A survey of crystals that contain aluminium in pursuit of a target density

Which of 10 crystals that contain aluminium has a density of 5.70 g/cm³, within 0.10 g/cm³? The density is calculated with MACE-MPA-0 in MACE 0.3.16, one candidate at a time. For each candidate, the mean atomic mass is available in advance, as shown here.

| candidate | structure | mean atomic mass (u) |
|---|---|---|
| GaAlN2 | Pmmn | 31.18 |
| LaSc2AlO6 | Pmn2_1 | 35.18 |
| AlNO4 | P3_221 | 17.50 |
| Zr2Al | P6_3/mmc | 69.81 |
| Al4Ga | I4/mmm | 35.53 |
| AlAu2 | I4/mmm | 140.31 |
| Al3BSb4 | P-43m | 72.35 |
| AlGa3AsP3 | R3m | 50.50 |
| AlGa5P2N4 | Cm | 41.13 |
| NaLiAl2O4 | C222_1 | 18.49 |

Previous results for crystals that contain aluminium reveal that the mean atomic mass and the density tend to rise together, those with a higher mean atomic mass mostly having a higher density. This helps to narrow the search. The first calculation, for AlNO4, yields 2.83 g/cm³. With the value below the target, AlGa3AsP3 is chosen for its higher mean atomic mass of 50.50 u. Its result is 3.90 g/cm³. Since the value is too low, the next candidate should have a higher mean atomic mass. Zr2Al, with 69.81 u, gives 5.68 g/cm³. That matches the target of 5.70 g/cm³, so this crystal is the one being looked for.